This section searches 11 crystals of space group Pm for one with a Young's modulus of 340.0 GPa. A deviation of 8.0 GPa is allowed. Each candidate is calculated separately with PET-OMAD-S in UPET. Earlier calculations provide the mean nearest-neighbour distance of all candidates. These values are listed below.

```
candidate     mean nearest-neighbour distance (Å)
YAl6GaN8                                     1.91
Cd2Ag4GeSnS8                                 2.39
Si6GeSn2PbC6                                 2.01
Si3SnPbC3                                    2.04
Zr3TiSi4                                     2.56
Sr6Ca5La3                                    3.82
Al3Ga3Sb2As4                                 2.49
YScIn2N4                                     2.30
Si8GeC7                                      1.91
Zr2PdPtSi4                                   2.57
Si4GeSn2C5                                   1.99
```

Among crystals of space group Pm, a larger mean nearest-neighbour distance mostly goes with a lower Young's modulus. This is known from earlier results. It helps us choose the next candidate.

The first crystal to be calculated is Zr3TiSi4. It gives 225.8 GPa.

The last result is below the target. So I looked for a smaller mean nearest-neighbour distance. Si8GeC7 has a mean nearest-neighbour distance of 1.91 Å and gives 335.4 GPa.

The result lies within the tolerance. This crystal is the answer, found after two runs.